Among 10 crystals that contain lead, the aim was to find one with a density of states near the Fermi level of 0.076 states/eV per atom, within 0.010 states/eV per atom. Each candidate was calculated separately with LAK in VASP. For the geometry, structures that had previously been relaxed with LDA were used. The mean atomic mass of each candidate was already known and is listed in the following table.

\begin{tabular}{lrr}
\hline
candidate & structure & mean atomic mass (u) \\
\hline
BaPbH4 & P-6m2 & 58 \\
CdPbPF & P-6m2 & 92 \\
ZrTiPb2 & Pmma & 138 \\
Pd3PbTe4 & Pmmm & 130 \\
SiSnPb3 & R3m & 154 \\
Pd3PbS4 & Pmmm & 82 \\
Mg2PbPBr3 & P4/mmm & 75 \\
GePb5C4 & R3m & 116 \\
GeSnPb2C2 & P3m1 & 105 \\
Sr2NbPbO6 & P4/mmm & 57 \\
\hline
\end{tabular}

Earlier results for crystals that contain lead showed that those with a higher mean atomic mass mostly had a higher density of states near the Fermi level, and this was used to guide the choice of candidates.

For the first candidate, Pd3PbTe4, the density of states near the Fermi level was 0.297 states/eV per atom. To bring the value down, a candidate with a lower mean atomic mass was needed. The choice was Mg2PbPBr3, at 75 u, and its result was 0.073 states/eV per atom. Since this was close enough to 0.076 states/eV per atom, this crystal was the one looked for and the search ended after two runs.